To find which of 14 crystals of three elements has a basal-plane thermal expansion coefficient at 300 K of 10.53 ×10⁻⁶/K within 1.00 ×10⁻⁶/K, calculations with PET-OMAD-S in UPET were carried out candidate by candidate.

For each candidate, the shear modulus is known from previous calculations and is shown in the table below.

| candidate | structure | shear modulus (GPa) |
|---|---|---|
| AlCuO2 | P6_3/mmc | 76.60 |
| K2PtC2 | P-3m1 | 19.39 |
| NbVN2 | P-6m2 | 210.20 |
| YPO4 | I4_1/amd | 65.33 |
| GaAgO2 | P6_3/mmc | 45.59 |
| CsLiSe | P4/nmm | 13.79 |
| NbAlRu2 | P4/mmm | 115.64 |
| NaSbN2 | R-3m | 71.80 |
| B2SbAs | R3m | 82.59 |
| Mg2PI | R-3m | 25.23 |
| Sr2NCl | R-3m | 30.72 |
| Sc2AlN3 | P-3m1 | 148.09 |
| In2SbAs | R3m | 21.93 |
| Al2GaN3 | P3m1 | 109.31 |

The selection was guided by earlier results for crystals of three elements, in which a higher shear modulus is mostly accompanied by a smaller basal-plane thermal expansion coefficient at 300 K.

For NaSbN2, the first candidate, the calculation gave 8.98 ×10⁻⁶/K. This result is too low, so a candidate with a lower shear modulus was taken next: YPO4, with a shear modulus of 65.33 GPa. It gave 4.24 ×10⁻⁶/K. For YPO4, the value departed from the target, showing that the shear modulus is not all that matters. The search went on. A crystal with a lower shear modulus was needed after this low value, and Sr2NCl, at 30.72 GPa, was calculated, giving 13.43 ×10⁻⁶/K. Drawing a straight line through the last two results gives a shear modulus of about 41.64 GPa. Calculation of GaAgO2, the nearest remaining candidate at 45.59 GPa, yielded 11.17 ×10⁻⁶/K. This crystal is thus the one that was looked for, and no further candidates were calculated.